Goal: a longitudinal speed of sound of 6.55 km/s, within 0.10 km/s, among 10 crystals of space group P4_2/mnm. Candidates are calculated singly with MACE-MPA-0 in MACE 0.3.16.

Earlier calculations give the mean nearest-neighbour distance of each candidate:

```
candidate	mean nearest-neighbour distance (Å)
Ti2Sn3O10	2.00
CaBi2O6	2.18
Al2TeO6	1.91
TiO2	1.96
HfO2	2.10
NbNi4P2	2.27
NbO2	2.02
SnO2	2.09
Ta2ZnO6	2.01
MgCu4P2	2.38
```

Guide for the search: in earlier results for crystals of space group P4_2/mnm, a larger mean nearest-neighbour distance mostly came with a lower longitudinal speed of sound.

1. The first candidate is TiO2, with a longitudinal speed of sound of 9.02 km/s.
2. This is too high, so the next candidate has a larger mean nearest-neighbour distance: CaBi2O6, at 2.18 Å. It gives 4.72 km/s.
3. A straight line through the last two points reaches the target at a mean nearest-neighbour distance near 2.09 Å. Closest among the rest is SnO2, with 2.09 Å, giving 6.56 km/s.

That meets the tolerance. The search ends here after three runs.